Which of 11 crystals that contain silicon has a mean nearest-neighbour distance of 2.4449 Å, within 0.0300 Å? The mean nearest-neighbour distance is calculated with PBE in VASP, one candidate at a time. Known beforehand for all candidates is the mean atomic mass, given here:

| candidate | structure | mean atomic mass (u) |
|---|---|---|
| Si4Ge3Sn3 | Imm2 | 68.6 |
| Si7Sn | Amm2 | 39.4 |
| Ti3Ni3Si2Ge | P-6 | 49.8 |
| CoPdSiGe | P4mm | 66.5 |
| Pd3Pt3Si2Ge | P-62m | 114.8 |
| LaRe2SiC | Cmcm | 110.3 |
| GeSiC2 | C2/m | 31.2 |
| SiGe3Sn4O16 | Pmm2 | 40.7 |
| MoSiO4 | Cmmm | 31.3 |
| Li4SiGeTe6 | Cm | 74.5 |
| CoNi2PtSi4 | Pm | 60.5 |

For crystals that contain silicon, earlier results link a higher mean atomic mass to a larger mean nearest-neighbour distance in most cases. Candidates are chosen with this in mind. Run 1: GeSiC2, with a mean nearest-neighbour distance of 1.7912 Å. The value is too low. The candidate LaRe2SiC has a higher mean atomic mass, 110.3 u, and its result is 2.2476 Å. Too low. A crystal with a higher mean atomic mass is chosen, Pd3Pt3Si2Ge (114.8 u), and gives 2.4665 Å. This matches 2.4449 Å within the tolerance. The search ends here.